## Selecting from films with (11-20) faces that contain sulfur a crystal of given work function

We seek, among 11 films with (11-20) faces that contain sulfur, a crystal with a work function of 4.503 eV to within 0.070 eV. Each candidate is calculated in turn with PBEsol, using GPAW. The table below gives the mean nearest-neighbour distance of every candidate, taken from earlier calculations.

```json
[
  {"candidate": "V2SeS(11-20)", "crystal structure": "–", "film": "7 Å, S at the surface", "mean nearest-neighbour distance (Å)": 2.38},
  {"candidate": "PbS(11-20)", "crystal structure": "NiAs type", "film": "10.2 Å", "mean nearest-neighbour distance (Å)": 2.84},
  {"candidate": "Al2CS(11-20)", "crystal structure": "R3m", "film": "5.2 Å", "mean nearest-neighbour distance (Å)": 2.00},
  {"candidate": "KCrS2(11-20)", "crystal structure": "R-3m", "film": "5.4 Å", "mean nearest-neighbour distance (Å)": 2.47},
  {"candidate": "S(11-20)", "crystal structure": "Pm-3m", "film": "8.9 Å", "mean nearest-neighbour distance (Å)": 2.41},
  {"candidate": "NbS(11-20)", "crystal structure": "WC type", "film": "6.5 Å", "mean nearest-neighbour distance (Å)": 2.44},
  {"candidate": "Ba2Li2CS(11-20)", "crystal structure": "P-6m2", "film": "4.1 Å", "mean nearest-neighbour distance (Å)": 2.43},
  {"candidate": "LiNbS2(11-20)", "crystal structure": "P6_3/mmc", "film": "5.0 Å", "mean nearest-neighbour distance (Å)": 2.41},
  {"candidate": "Sn2TeS(11-20)", "crystal structure": "R-3m", "film": "6.4 Å", "mean nearest-neighbour distance (Å)": 2.83},
  {"candidate": "NaCrS2(11-20)", "crystal structure": "P-3m1", "film": "3.5 Å", "mean nearest-neighbour distance (Å)": 2.38},
  {"candidate": "KPtS6I(11-20)", "crystal structure": "P312", "film": "9.2 Å", "mean nearest-neighbour distance (Å)": 2.36}
]
```

Earlier results for films with (11-20) faces that contain sulfur show that those with a larger mean nearest-neighbour distance mostly have a smaller work function. This guides the choice among the candidates. Taking KCrS2(11-20) as the first candidate, we obtain a work function of 3.224 eV. This is too low, so a crystal with a smaller mean nearest-neighbour distance comes next: Al2CS(11-20), whose mean nearest-neighbour distance is 2.00 Å. It gives 4.457 eV. That agrees with 4.503 eV within the tolerance, so this crystal is the one we were looking for.